The task is to determine the share of Si replaced by Ge that brings the lattice parameter a of ZnSiS3 (single layer) to 3.457 Å within 0.006 Å. All runs use LDA in CP2K. The accessible settings are limited to 0, 33.3, 66.7 and 100 %.

The search starts at 33.3 %, which gives 3.442 Å.

The result is below the target. A second run at 0 % is needed to see which way to go, and it gives 3.410 Å.

The step increased the deviation. Going the other way, to 66.7 %, gives 3.473 Å.

The results for the adjacent settings 33.3 % and 66.7 % enclose 3.457 Å, yet each lies outside the tolerance. The closest result belongs to 33.3 % and amounts to 3.442 Å. Joining the two results by a straight line gives an estimate of about 49 % for the target.